To find the strain along [001] under uniaxial stress at which WO3 (ReO3 type) has a density of 7.16 g/cm³ (within 0.01 g/cm³), calculations were run with PBEsol using Quantum ESPRESSO. Calculations exist at -4.5, -3, -1.5 and 0 %. Settings in between were not run.

The search starts at 0 %, where the result is 6.97 g/cm³. We know that stretching a crystal usually lowers its density. With the value so far too low, the next run is placed at -3 %. It gives 7.16 g/cm³. Since this falls within the tolerance, the search is complete.